The goal is a crystal with a minimum direct gap of 2.29 eV, within 0.30 eV, from a pool of 13 crystals that contain fluorine. Calculations with HSE06@PBE, run in GPAW, check the candidates one by one. All geometries had first been relaxed with PBE+D3(BJ), a different method from the one used here. We already have the mean atomic mass of each crystal, as listed here.

```
candidate   structure  mean atomic mass (u)
ZrF4             Ccce                 33.44
K2AuF5           Cmcm                 46.27
BaPbF4         P4/nmm                 70.09
AgAsNF            R3m                 53.95
H3OF             Pnma                  7.60
LuAgNF            R3m                 78.96
LuAgPF            R3m                 83.20
CdF2            P-3m1                 50.14
CaGeF4         P4/nmm                 31.45
SrPbF4         P4/nmm                 61.80
Na4SrTe2F2     P4/mmm                 52.53
LiAsNF            R3m                 28.72
AuBiF4           Cmmm                 80.32
```

A pattern from earlier results for crystals that contain fluorine helps here: those whose mean atomic mass is higher mostly have a minimum direct gap that is smaller.

1. We begin with BaPbF4. Its minimum direct gap comes out as 5.34 eV.
2. The value is above the target, so the next choice is LuAgPF, with a higher mean atomic mass of 83.20 u, and it gives 1.56 eV.
3. A linear estimate from the last two results points to a mean atomic mass near 80.67 u. The closest remaining candidate is AuBiF4, with 80.32 u, and its result is 1.98 eV.
4. The value is below the target, so the next choice is LuAgNF, with a lower mean atomic mass of 78.96 u, and it gives 2.13 eV.

That is close enough to the target to end the search, after four runs, with this crystal.